**Pressure as a control on the density of Ta3Ru2 (P4/mmm)**

We search for the pressure that brings the density of Ta3Ru2 (P4/mmm) to 15.097 g/cm³ within 0.010 g/cm³, using SevenNet-l3i5 in SevenNet 0.13.0. Runs are available at 0, 1.5, 3 and 4.5 GPa and at no other setting.

We start at 0 GPa and obtain 15.002 g/cm³. With the value too low, the study turns to the side that the physics favours, because pressure raises the density. It runs 1.5 GPa and obtains 15.093 g/cm³. The value is close enough to the target, so the search concludes after two runs.